### Pressure required for a given lattice parameter b of Zr2Hf2SeS7 (Cm)

The aim is to find the pressure at which Zr2Hf2SeS7 (Cm) has a lattice parameter b of 6.981 Å, within 0.020 Å. The lattice parameter b is calculated with PET-OMat-S+D3(BJ) in UPET. For this search, runs are limited to 0, 2, 4 and 8 GPa.

Starting point: 0 GPa, with a result of 7.322 Å. So far the result is too high. It is known that pressure usually shortens the lattice parameters. The next setting is therefore 4 GPa, and it yields 7.123 Å. A straight line through the last two runs reaches the target at about 6.9 GPa. The nearest available setting is 8 GPa, which gives 6.975 Å. With this result inside the tolerance of the target, the search is complete.

Below, the complete sequence of runs is given as a table, from first to last.

```
pressure (GPa),b (Å)
0,7.322
4,7.123
8,6.975
```